# Finding the biaxial strain in the (001) plane that gives KLaZr2O6 (I-42m) the minimum direct gap I want

The question is at which biaxial strain in the (001) plane the minimum direct gap of KLaZr2O6 (I-42m) reaches 3.565 eV, within 0.010 eV, and PBE calculations in VASP 6.6.1 are used to find it. Only -0.8, 0, +0.8 and +1.6 % are available as settings for the runs.

At 0 %, the first result is 3.647 eV.

The value is above the target. With only one run there is no way to know which direction helps, so a second calculation at -0.8 % follows and yields 3.735 eV.

A linear estimate from the last two results points to roughly +0.75 %. Running at +0.8 %, the nearest setting to that, gives 3.562 eV.

That is within the tolerance of the target, so the search stops here.